The Fermi velocity of crystals that contain titanium: locating a chosen value

To find which of 12 crystals that contain titanium reaches a Fermi velocity of 3.420 ×10⁵ m/s within 0.070 ×10⁵ m/s, calculations with revPBE in VASP 6.6.1 are made candidate by candidate. The following table gives the known mean atomic mass of each candidate.

```json
[
  {"candidate": "TiTa", "structure": "Cmmm", "mean atomic mass (u)": 114.41},
  {"candidate": "TiAgS2", "structure": "R3m", "mean atomic mass (u)": 54.96},
  {"candidate": "TiCo2Mo", "structure": "Heusler", "mean atomic mass (u)": 65.42},
  {"candidate": "TiCr2Mo", "structure": "Heusler", "mean atomic mass (u)": 61.95},
  {"candidate": "TiSi", "structure": "Cmmm", "mean atomic mass (u)": 37.98},
  {"candidate": "TiMo", "structure": "CsCl type", "mean atomic mass (u)": 71.91},
  {"candidate": "TiN", "structure": "rock salt", "mean atomic mass (u)": 30.94},
  {"candidate": "Ti2Pd", "structure": "I4/mmm", "mean atomic mass (u)": 67.38},
  {"candidate": "TiMn2Mo", "structure": "Heusler", "mean atomic mass (u)": 63.42},
  {"candidate": "TiSnC2", "structure": "R-3m", "mean atomic mass (u)": 47.65},
  {"candidate": "Hf2TiMo", "structure": "Heusler", "mean atomic mass (u)": 125.20},
  {"candidate": "Ti3Sn", "structure": "Cu3Au type", "mean atomic mass (u)": 65.58}
]
```

Among crystals that contain titanium, a higher mean atomic mass has mostly gone with a lower Fermi velocity in earlier results, and this guides the search.

1. To begin with, Ti2Pd is calculated and yields 3.912 ×10⁵ m/s.
2. Since the result is too high, the next candidate has a higher mean atomic mass. This is TiMo, at 71.91 u, and it gives 4.009 ×10⁵ m/s.
3. The result for TiMo went the wrong way, which shows that the mean atomic mass is not the only thing that counts. The search continues from here. Next, because the value is too high, comes TiTa, whose mean atomic mass of 114.41 u is higher. Its result is 3.429 ×10⁵ m/s.

The crystal thus meets the target within the tolerance, and the search ended.